Calculations with HSE06@PBE in GPAW 26.7.0 were made for one candidate after another, to find among 9 crystals of three elements one with a band gap of 3.360 eV within 0.100 eV. The crystal structures had been relaxed beforehand with PBEsol. The candidates and their known values of mean atomic mass were as follows.

```
candidate	mean atomic mass (u)
MgCd4O5 (I-4)	55.39
Na3SbS3 (R3c)	40.99
Ga3AsP2 (I-4m2)	57.67
Cd4Te3S (P-43m)	108.06
K7LiS4 (P-43m)	34.07
LuInO3 (R-3)	67.56
Ca4Sb2O (I4/mmm)	59.98
Si2N2O (Cmc2_1)	20.04
Ga2AsP (F-43m)	61.34
```

Since earlier results for crystals of three elements had mostly paired a higher mean atomic mass with a smaller band gap, this relation was used to pick the next candidate. Calculation began with Ca4Sb2O, whose band gap came out at 1.671 eV. This was too low, so a crystal with a lower mean atomic mass came next: K7LiS4, with 34.07 u. It gave 3.339 eV. With this result, the crystal that had been sought was found after two runs.